## Adjusting the share of Hf replaced by Ti to set the band gap of HfSe2 (Pca2_1)

Using HSE06 in VASP, we look for the share of Hf replaced by Ti that gives HfSe2 (Pca2_1) a band gap of 0.815 eV, within 0.040 eV. We are restricted to the settings 0, 25, 50, 75 and 100 %, since these are the only ones for which calculations can be run.

Starting at 100 %, we find 0.674 eV.

Because the opening run used a setting at the end of the range and fell short, every remaining candidate lies on a single side of it. We take 75 % next and obtain 0.788 eV. This is close enough to the target, and no further run is needed.